This section determines the biaxial strain in its plane at which the maximum zone-centre phonon frequency without LO shift of BN (single layer) reaches 1415.7 cm⁻¹, within 8.0 cm⁻¹, using r2SCAN calculations in VASP. Calculations are available only at the settings -1, 0, +1 and +2 %.

A first calculation at +1 % yields 1307.6 cm⁻¹. This value is too low, and a single run does not show which direction to take, so a second run is made at -1 %. It gives 1419.1 cm⁻¹. With the result inside the tolerance, the search is complete after two runs. The runs, interpolated, indicate that 1415.7 cm⁻¹ is met exactly at about -0.94 %.